**Lattice parameter c of CoSb6Te2 (P-62m) as a function of pressure**

For CoSb6Te2 (P-62m), the pressure is sought at which the lattice parameter c equals 3.788 Å, with a tolerance of 0.005 Å. The values are obtained from calculations with LDA in the unnamed code. For this purpose, computations are limited to the values 0, 1, 2, 3 and 4 GPa.

A first calculation is carried out at 0 GPa and returns 3.846 Å. The result so far is too high. The relation that pressure usually shortens the lattice parameters determines the side on which the search continues, and the calculation at 2 GPa yields 3.785 Å. With this result the target of 3.788 Å is met within the tolerance, and the search is complete.